Which of the crystals that contain scandium has the wanted formation energy?

We look for a crystal among 13 crystals that contain scandium whose formation energy is -1.47 eV/atom, within 0.05 eV/atom. The formation energy is calculated with PET-OMat-S, using UPET 0.3.1, for one candidate after the other.

For each candidate we already have the volume per atom from previous calculations:

```
candidate   structure  volume per atom (Å³)
Sc3GaIn4N8       P3m1                14.976
NaScBi2Sb2         Pm                28.914
YScC3N6            Cm                12.101
Sc2Fe17C3        R-3m                11.789
YScGaN3            Cm                12.311
Y2Sc3InN6        C2/m                12.843
Sc2AlInN4          C2                11.195
ScNbRu2Si2     Pmn2_1                15.517
Ca2ScMnBi4      P-4m2                29.138
YSc3InN5          R3m                12.453
ScAlN2           Pmmn                10.052
Sc3AlN4        P4/mmm                10.901
LuScC3N6           Cm                11.691
```

For crystals that contain scandium, a larger volume per atom has mostly gone together with a higher formation energy in earlier results, and this helps us decide which candidate to try.

1. The search starts with NaScBi2Sb2, which gives -0.29 eV/atom.
2. That is too high. Moving to a smaller volume per atom, we take Sc3GaIn4N8, whose volume per atom is 14.976 Å³. Its result is -0.66 eV/atom.
3. Since the result is above the target, we look for a smaller volume per atom. ScAlN2, at 10.052 Å³, gives -1.54 eV/atom.
4. From a linear estimate, a volume per atom of about 10.444 Å³ should hit the target. Of the remaining crystals, Sc3AlN4 is closest at 10.901 Å³, and its result is -1.71 eV/atom.
5. For Sc3AlN4, the value moved away from the target, contrary to the rule of thumb. This shows that the volume per atom does not decide everything, and we continue. Since the result is below the target, we look for a larger volume per atom. Y2Sc3InN6, at 12.843 Å³, gives -1.50 eV/atom.

Since this is close enough to -1.47 eV/atom, we have found the crystal and stop here after five runs.